Locating the pressure that yields a desired band gap for K3Sb (P6_3/mmc)

The aim is a band gap of 2.584 eV (tolerance 0.020 eV) for K3Sb (P6_3/mmc), to be reached by varying the pressure. Calculations use GLLB-SC in GPAW 26.7.0. The structures used here were obtained from an earlier relaxation with r2SCAN. Only the settings 0, 1.5, 3 and 4.5 GPa are admissible for the calculations.

Starting from 3 GPa, the calculation gives 2.687 eV. The value is too high. To learn which way to move, a second run at 4.5 GPa is made, giving 2.775 eV. Linear estimation from the two latest runs gives about 1.2 GPa. The nearest available setting is 1.5 GPa, which returns 2.574 eV. The result is close enough to the target of 2.584 eV, so no further runs are needed.